# Finding a chosen density among crystals of space group Pm-3m

Here the question is which of 9 crystals of space group Pm-3m gives a density of 6.06 g/cm³. A deviation of 0.10 g/cm³ is allowed. The density is calculated candidate by candidate, using PBE+D3(BJ) in CP2K.

The table below shows the known mean atomic mass of each candidate.

| candidate | mean atomic mass (u) |
|---|---|
| As | 74.92 |
| KLi3I4 | 70.94 |
| NaAg3Cl4 | 61.05 |
| K3LiI4 | 78.98 |
| Se | 78.97 |
| Bi | 208.98 |
| Sr3SbN | 79.73 |
| Ba3BiN | 127.00 |
| La3AlC | 91.14 |

The choice is guided by earlier results. In crystals of space group Pm-3m, the mean atomic mass and the density mostly rise together. A higher mean atomic mass points to a higher density.

The first calculation is for Sr3SbN. It gives a density of 4.77 g/cm³. The value is too low. The next crystal, Ba3BiN, has a higher mean atomic mass: 127.00 u. It gives 6.10 g/cm³. This crystal meets the target of 6.06 g/cm³. The search is complete.